Search among crystals of space group Pmm2 for a target transverse speed of sound

Target: transverse speed of sound of 2.305 km/s, tolerance 0.100 km/s. Candidates: 13 crystals of space group Pmm2. Method: SevenNet-l3i5. Program: SevenNet. Calculations are made one candidate at a time. For each candidate, the volume per atom from earlier calculations is as follows.

```
candidate    volume per atom (Å³)
Si7C                        17.70
CoNiCuPd                    12.24
FeNi2Pt                     12.46
Al2In2Sb3P                  30.41
NaYZr2O6                    15.43
In2Ni6BiSb                  16.28
Co2Ni2CuPd3                 12.67
TiVN2                        9.23
SrTi2PbO6                   13.98
Al3InSb2As2                 28.53
TiTaW2Si4                   15.02
TiCrN2                       8.86
Zr2HfTiN4                   11.57
```

Selection rule, valid for crystals of space group Pmm2: a larger volume per atom mostly indicates a lower transverse speed of sound, according to earlier results. Starting with Al2In2Sb3P, the calculation yields a transverse speed of sound of 2.073 km/s. Below target. Selecting a smaller volume per atom: Al3InSb2As2, volume per atom 28.53 Å³, result 2.174 km/s. To raise the result, In2Ni6BiSb is chosen, whose volume per atom is smaller (16.28 Å³). Its value is 1.531 km/s. The value for In2Ni6BiSb deviates from the trend expected from its volume per atom. Factors other than volume per atom evidently contribute. The search goes on. Since the value falls short of the target, the search moves to a smaller volume per atom. Zr2HfTiN4, at 11.57 Å³, gives 3.890 km/s. Joining the last two results by a straight line gives a volume per atom of about 14.73 Å³ for the target. The closest candidate left is TiTaW2Si4, at 15.02 Å³, which yields 2.329 km/s. The result agrees with the target of 2.305 km/s within the tolerance. This crystal is therefore the one sought, found after five runs.